## Biaxial strain in the (110) plane as a handle on the mean nearest-neighbour distance of FeSi (P2_13)

Which biaxial strain in the (110) plane gives FeSi (P2_13) a mean nearest-neighbour distance of 2.2434 Å, within 0.0020 Å? Calculations with PET-MAD-S 1.6 in UPET 0.3.1 will tell us. The runs available to us cover -4.5, -3, -1.5 and 0 %, and nothing in between.

At 0 %, the first calculation comes out at 2.2547 Å. With the value too high, and given that stretching a crystal usually moves its atoms apart, the next setting to try is −3 %. It gives 2.2312 Å. Put a straight line through the last two results and it crosses the target around −1.4 %. The closest setting on offer is −1.5 %, which gives 2.2444 Å. That is within the tolerance, so we stop.